## Lattice parameter a of AlCuPtRh (F-43m) as a function of pressure, and where it meets the target

At what pressure does the lattice parameter a of AlCuPtRh (F-43m) come to 5.959 Å, within 0.004 Å? The runs below, done with PBEsol in GPAW, answer this. I should say that runs are possible at 0, 3, 6 and 9 GPa and at nothing in between.

At 0 GPa, the first calculation gave 6.041 Å.
Up to now the value is too high. It is known that pressure usually shortens the lattice parameters. Following that, the search moves on to 3 GPa, where the result is 6.013 Å.
Going by a straight line through the last two points, the target should be reached near 8.8 GPa. The nearest available setting, 9 GPa, gave 5.961 Å.
That meets the target within the tolerance, so there was no need to go further. In all, the search used three runs.